Finding a crystal with a wanted band gap among crystals of four elements

Using mBJ in VASP, I calculated the band gap for one candidate at a time, to find which of 13 crystals of four elements reaches 0.51 eV within 0.10 eV. For the structures themselves, I relied on an earlier relaxation with r2SCAN. For all candidates the mean atomic mass was already available, as follows:

| candidate | mean atomic mass (u) |
|---|---|
| AlGaInSb3 (P3m1) | 96 |
| ScAl2BiO6 (P-3m1) | 40 |
| Zn2Pb3Te4Se (C2/m) | 134 |
| AlIn2BP4 (Cm) | 49 |
| Ba2ScTaO6 (P4/mmm) | 60 |
| CaAlSbO (P6_3mc) | 51 |
| MgZn2CdO4 (Pm) | 41 |
| Ga4TeSeS2 (Ama2) | 69 |
| MgSc4ZnO8 (F-43m) | 28 |
| Ba3HfTi2O9 (P4/mmm) | 55 |
| Al3SbAsP (P3m1) | 51 |
| AlGa3Sb2As2 (Amm2) | 79 |
| ScAl2B5N8 (Cm) | 17 |

In earlier results for crystals of four elements, the mean atomic masses and band gaps mostly move in opposite directions, a higher mean atomic mass going with a smaller band gap. I used this when choosing among the candidates.

The first calculation, for MgZn2CdO4, gave 2.52 eV.

As the value was too high, I moved to AlGa3Sb2As2, whose mean atomic mass of 79 u is higher. It gave 0.81 eV.

A linear estimate from the last two results gives a mean atomic mass of about 86 u. The closest remaining candidate is AlGaInSb3, with 96 u, which gave 0.49 eV.

That result identifies the crystal I was looking for, and no further candidates were examined.